The question here is which of 10 crystals that contain magnesium reaches a bulk modulus of 105 GPa, within 5 GPa. Candidates are calculated one after the other with MACE-MPA-0, using MACE 0.3.16. The following table collects the formation energy of the candidates, as found in earlier calculations.

```
candidate       structure  formation energy (eV/atom)
Li4MgCdO4            C2/m                       -1.85
La2MgGeO6          P4/mmm                       -2.89
Mg3Zn3Al3GaO12         Cm                       -2.42
Mg8ZnCdO10           P2/m                       -2.50
Mg2Co3Ni3C2         P-4m2                       -0.10
Mg3ZnO4              C2/m                       -2.49
Mg4As2Te           P4/mmm                       -0.38
MgZnCd2S3O             Pm                       -1.00
MgHgTe2            P6_3mc                       -0.54
MgZn2CdTe4           P3m1                       -0.58
```

Within crystals that contain magnesium, previous results show an opposite trend between the two properties: as the formation energy increases, the bulk modulus mostly decreases. The next candidate is chosen with this in mind. Mg4As2Te is calculated first, with a result of 46 GPa. The last result is too low, so a crystal with a lower formation energy is next: Li4MgCdO4, whose formation energy is -1.85 eV/atom. It gives 76 GPa. Too low, so the next choice is Mg3Zn3Al3GaO12, whose formation energy is lower (-2.42 eV/atom). The result is 155 GPa. The search ends here without a match. Judging by the results so far and by the rule that guided the search, the wanted crystal should have a formation energy between -2.42 eV/atom and -1.85 eV/atom, but none of the untried candidates lies in that range. The closest result was that of Li4MgCdO4, at 76 GPa.